The task is to find the strain along [1-100] under uniaxial stress at which Ta2Al3C4 (P6_3/mmc) has a mean nearest-neighbour distance of 2.043 Å, to within 0.001 Å. Each run uses PET-MAD-S 1.6 in UPET. Runs can only be done at -1, 0, +1 and +2 %. Nothing in between is available.

A first run at 0 % gives a value of 2.053 Å. We know that stretching a crystal usually moves its atoms apart. With the value so far too high, the next setting to try is -1 %. It gives 2.044 Å. That is close enough to the target of 2.043 Å, so the search stops here after two runs.